**Which pressure brings the minimum optical phonon frequency of HfTaC2 (P4/mmm) to its target value**

At what pressure does the minimum optical phonon frequency of HfTaC2 (P4/mmm) come to 163.71 cm⁻¹, within 0.60 cm⁻¹? To answer this, we ran calculations with PET-OMAD-S in UPET at a sequence of settings. Our runs are restricted to 0, 5, 10, 15 and 20 GPa, which means any answer must come from among these points.

Our starting point was 0 GPa, where the calculation gave 152.33 cm⁻¹. Since the first result was too low and had come from a setting at the edge of the range, every remaining candidate lay on a single side of it. The search moved to 10 GPa, and this run gave 159.35 cm⁻¹. Following a straight line through the previous two results, we expected to meet the target at about 16.2 GPa. The closest available setting, 15 GPa, gave 162.10 cm⁻¹. The last two runs, joined by a straight line, point to about 17.9 GPa. At 20 GPa, the nearest setting we could use, the calculation gave 163.81 cm⁻¹. Since this is within the tolerance, the search was complete.